Using UPET and PET-OMat-S, the elastic constant C12 of 13 crystals of space group P6_3/m is calculated candidate by candidate until one reaches 32.7 GPa within 3.0 GPa.

For each candidate, the mean nearest-neighbour distance from earlier calculations is listed here.

<table>
<tr><th>candidate</th><th>mean nearest-neighbour distance (Å)</th></tr>
<tr><td>Sn3As4</td><td>2.679</td></tr>
<tr><td>TlFe3Se3</td><td>2.603</td></tr>
<tr><td>Sn3N4</td><td>2.050</td></tr>
<tr><td>Si3As4</td><td>2.416</td></tr>
<tr><td>Ge3Sb4</td><td>2.745</td></tr>
<tr><td>Sn3P4</td><td>2.552</td></tr>
<tr><td>Si3N4</td><td>1.744</td></tr>
<tr><td>Sn3Sb4</td><td>2.920</td></tr>
<tr><td>Sr3AlN3</td><td>2.153</td></tr>
<tr><td>TlFe3S3</td><td>2.446</td></tr>
<tr><td>Si3P4</td><td>2.251</td></tr>
<tr><td>Sr3GaN3</td><td>2.195</td></tr>
<tr><td>Si3Sb4</td><td>2.656</td></tr>
</table>

Among crystals of space group P6_3/m, earlier results show that the elastic constant C12 is mostly lower where the mean nearest-neighbour distance is larger. This rule guides the search.

To start, we take Sn3As4, which gives 25.4 GPa. To bring the value up, the next candidate has a smaller mean nearest-neighbour distance: TlFe3Se3 (2.603 Å). It returns 23.6 GPa. Against the rule of thumb, the result for TlFe3Se3 moved away from the target, so mean nearest-neighbour distance is not all that counts. The search continues. As the value falls short of the target, the next candidate should have a smaller mean nearest-neighbour distance. This is Sn3P4, at 2.552 Å, which gives 33.1 GPa. With this crystal the search ends after three runs.